16 films that contain arsenic are candidates. Target band gap: 1.191 eV, within 0.070 eV. Each is calculated in turn with r2SCAN in GPAW.

Each candidate already has a calculated mean nearest-neighbour distance, listed below.

| candidate | crystal structure | film | mean nearest-neighbour distance (Å) |
|---|---|---|---|
| AlAs(110) | – | 14 Å, As at the surface | 2.44 |
| TaAsP(110) | C2/m | 12.3 Å | 2.54 |
| Al3As2P(100) | I-4m2 | 8.0 Å | 2.39 |
| CaPd2As2(100) | I4/mmm | 8.6 Å | 2.58 |
| TaAs(100) | I4_1md | 5.2 Å | 2.57 |
| GaAs(110) | – | 8 Å, As at the surface | 2.44 |
| AlGa4As5(010) | Cm | 8.1 Å | 2.44 |
| BeSiAs2(110) | I-42d | 7.5 Å | 2.26 |
| Ga2SbAs(110) | – | 8 Å, Sb at the surface | 2.47 |
| Al2GaAs3(11-20) | P3m1 | 6.0 Å | 2.44 |
| GaInAs2(11-20) | R3m | 4.2 Å | 2.45 |
| Ga3As2P(010) | Imm2 | 11.8 Å | 2.39 |
| NaBeAs(11-20) | P6_3/mmc | 5.7 Å | 2.36 |
| TiRhAs(110) | – | 8 Å, As at the surface | 2.47 |
| AlIn2As2P(010) | Imm2 | 6.2 Å | 2.52 |
| GaIn2Sb2As(11-20) | P3m1 | 6.6 Å | 2.64 |

Earlier results for films that contain arsenic show that those with a larger mean nearest-neighbour distance mostly have a smaller band gap. This guides the choice. Run 1 is TaAs(100), with band gap at 0.000 eV. The value lies below the target, and a candidate with a smaller mean nearest-neighbour distance is taken: Ga3As2P(010) (2.39 Å), which gives 1.310 eV. This is too high, so a crystal with a larger mean nearest-neighbour distance is taken next: AlAs(110), whose mean nearest-neighbour distance is 2.44 Å. It gives 1.229 eV. This crystal lies within tolerance of the target, and the search is complete.